What we want is the biaxial strain in the (100) plane at which Zn4CdSe5 (I-4m2) has a density of 5.572 g/cm³, give or take 0.010 g/cm³. To find it, we run PET-OMAD-S calculations in UPET. Here the choice is fixed in advance: a run is possible at -3, -2, -1 and 0 % and at no other setting.

The first run, at 0 %, gives 5.446 g/cm³. So far the result is too low. We know that stretching a crystal usually lowers its density. That points us to -1 %, which comes out at 5.510 g/cm³. Put a straight line through the last two results and it crosses the target around -2.0 %. The closest setting on offer is -2 %, which gives 5.574 g/cm³. Here the result is inside the tolerance, and the search is done after three runs.